# Finding a chosen band gap among crystals of space group R3m

The target is a band gap of 1.507 eV, within 0.070 eV. There are 12 crystals of space group R3m to choose from. Candidates are calculated one by one, using mBJ in VASP 6.6.1. The geometries were not relaxed in this step. They had been relaxed with PBEsol before.

For each candidate, the mean atomic mass is known in advance. It is shown below.

| candidate | mean atomic mass (u) |
|---|---|
| Cd2TeSe | 108 |
| AlAgPt3O8 | 65 |
| Hg2TeSe | 152 |
| ZnCd4Te5 | 115 |
| SiC3 | 16 |
| Zn2TeSe | 84 |
| CsGeI3 | 117 |
| LiInTe2 | 94 |
| Cd4Te3Se | 114 |
| Zn4CdSeS4 | 58 |
| CdSnSeS | 86 |
| Al4SbAs3 | 57 |

For crystals of space group R3m, earlier results link two properties. When the mean atomic mass is higher, the band gap is mostly smaller. The search follows this trend. Start with Zn4CdSeS4. The calculation gives 2.971 eV. That is too high. So the next crystal should have a higher mean atomic mass. The choice is CsGeI3, with a mean atomic mass of 117 u. It gives 0.597 eV. A linear estimate from the last two results gives a mean atomic mass of about 94 u. LiInTe2 is nearest among those left. Its mean atomic mass is 94 u, and it gives 0.696 eV. The value falls short. So the search moves to a lower mean atomic mass. Next is AlAgPt3O8, with 65 u. It yields 1.539 eV. This crystal meets the target of 1.507 eV. The search is complete.